We ask at which share of Ga replaced by Ge the lattice parameter c of GaAlN2 (R-3m) reaches 14.354 Å, within 0.008 Å. r2SCAN calculations in VASP answer this. Calculations are available only at 0, 6.25, 12.5 and 25 %.

A first run at 12.5 % yields 14.394 Å.

This exceeds the target. A single run gives no direction. At 6.25 %, the result is 14.359 Å. This is within the tolerance of the target, so the search stops.